**Finding the biaxial strain in the (001) plane that gives VO2 (P4_2/mnm) the wanted in-plane stress**

The question for VO2 (P4_2/mnm) is which biaxial strain in the (001) plane puts its in-plane stress at -5.041 GPa, allowing 0.900 GPa either way. We find out with PBEsol calculations in VASP 6.6.1. Only the settings -2, -1, +1 and +2 % were available for the calculations.

At +2 %, the first calculation gives 8.298 GPa. The value so far is too high. Since more stretching needs more tensile stress, the next setting should lie on the side that corrects this, so we try -1 %, which gives -4.620 GPa. That is close enough to the target of -5.041 GPa, and the search stops after two runs.